Finding a crystal with a wanted minimum direct gap among crystals that contain copper

Using r2SCAN+rVV10 in VASP, we will calculate the minimum direct gap of 11 crystals that contain copper one by one until we find one at 0.421 eV, allowing a deviation of 0.070 eV. As a preparation step, all crystal structures were relaxed with PBEsol.

The mean atomic mass of each candidate is already known, as listed in the table below.

```
candidate           mean atomic mass (u)
CuAuRe2O8 (I-4)                    63.41
AlGaCu2S4 (I-4)                    44.00
Cs2CuSbF6 (P4/mmm)                 56.51
AlInCu2O4 (C2/m)                   41.61
GaInCu2S4 (I-4)                    54.98
Sc2CuAgCl8 (P-4)                   45.41
MgCuP (Pnma)                       39.61
Cu2HgSiSe4 (I-4)                   83.96
YIn2Cu3O6 (C2/m)                   50.43
La4AlCuO8 (C2/m)                   55.30
GaCuO2 (P6_3/mmc)                  41.32
```

Here a trend helps: among crystals that contain copper, a higher mean atomic mass mostly goes with a smaller minimum direct gap, according to earlier results. This guides which candidate to try next.

We begin with AlGaCu2S4. Its calculated minimum direct gap is 1.607 eV.

Because the result is too high, we choose CuAuRe2O8, whose mean atomic mass of 63.41 u is higher. Its result is 0.885 eV.

The value lies above the target. A crystal with a higher mean atomic mass is therefore next: Cu2HgSiSe4, whose mean atomic mass is 83.96 u. It gives 0.456 eV.

This crystal matches the target, which ends the search after three runs.